This section searches for the biaxial strain in the (11-20) plane at which CdSnO3 (R32) has an in-plane stress of 0.9 GPa, within 0.2 GPa. The runs use CHGNet 0.3.0 in the chgnet package. At present, the runs are limited to -1.6, -0.8, +0.8 and +1.6 %.

First, at −0.8 %: −1.0 GPa. So far the result is too low, and more stretching needs more tensile stress. This points to +0.8 % as the next setting. It gives 1.0 GPa. Since this lies within the tolerance of the target, no further runs are needed.